Searching among crystals with the rock-salt structure for a chosen density

We search 10 crystals with the rock-salt structure for one with a density of 6.0 g/cm³, give or take 0.1 g/cm³, running BLYP in the unnamed code for one candidate at a time. We already have the mean atomic mass of each candidate, listed here:

```
candidate  mean atomic mass (u)
LaSb                     130.34
CdO                       64.20
TlBr                     142.14
ScAs                      59.94
LaSe                     108.94
PbSe                     143.09
PbTe                     167.40
PbS                      119.63
LiF                       12.97
LaP                       84.94
```

Among crystals with the rock-salt structure, a higher mean atomic mass mostly goes with a higher density, according to earlier results. The search uses this to pick candidates. First candidate: PbS. Its density comes out at 6.9 g/cm³. Above target, so a lower mean atomic mass is next: LaP (84.94 u) gives 4.8 g/cm³. From the last two results, a straight line places the target at a mean atomic mass of about 104.76 u. LaSe, with 108.94 u, lies closest and yields 6.0 g/cm³. That settles it. This crystal is the one sought, found after three runs.